Finding the strain along [100] under uniaxial stress that gives CoNiSi4 (C2/m) a target volume per atom

Search for CoNiSi4 (C2/m): at what strain along [100] under uniaxial stress is the volume per atom equal to 12.58 Å³, within 0.01 Å³? Each run is a PBEsol calculation in VASP. Runs are available only at -3.6, -2.4, -1.2 and 0 %.

First run: -3.6 %, giving 12.44 Å³. So far the value is too low. The search moves to -2.4 % because stretching a crystal usually gives it more volume. Result: 12.51 Å³. By a straight line through the last two results, the target lies near -1.2 %. So the next run is at -1.2 %. It gives 12.57 Å³. This meets the target of 12.58 Å³. No further runs.

The table below gives every run described above, in order.

```
strain (%)	volume per atom (Å³)
-3.6	12.44
-2.4	12.51
-1.2	12.57
```